**GaP (zinc blende): strain along [111] under uniaxial stress required for a target maximum zone-centre phonon frequency without LO shift**

The strain along [111] under uniaxial stress is sought at which GaP (zinc blende) has a maximum zone-centre phonon frequency without LO shift of 341.00 cm⁻¹, within 0.40 cm⁻¹, using calculations with PBE in VASP 6.6.1. No settings other than -1, 0, +1 and +2 % were accessible to the calculations.

Starting at 0 %, the result is 343.62 cm⁻¹. This is too high, and a single run does not show which way to go, so a second run is made at +1 %. It gives 342.47 cm⁻¹.

By a linear estimate from the last two runs, the target lies at about +2.3 %. The nearest setting, +2 %, yields 341.20 cm⁻¹. The result meets the target of 341.00 cm⁻¹ within the tolerance, so the search stops here.

The table below summarizes every run, arranged in the sequence in which it was performed.

| strain (%) | max. phonon at Γ, no LO shift (cm⁻¹) |
|---|---|
| 0 | 343.62 |
| 1 | 342.47 |
| 2 | 341.20 |